### How I found the share of Pt replaced by Pd for a chosen formation energy in PtAs2 (Pa-3)

To find the share of Pt replaced by Pd that brings the formation energy of PtAs2 (Pa-3) to −0.3931 eV/atom (within 0.0090 eV/atom), I ran a series of PBEsol calculations in Quantum ESPRESSO 7.5. Runs are only possible at 0, 25, 50, 75 and 100 %, so I'll stick to those.

I started at 100 % and got −0.3431 eV/atom. With the first run placed at one end of the range of settings and its result too high, all remaining candidates lie on a single side. Among them, 75 % comes next, and it gives −0.3896 eV/atom. That is within the tolerance, so I stopped there.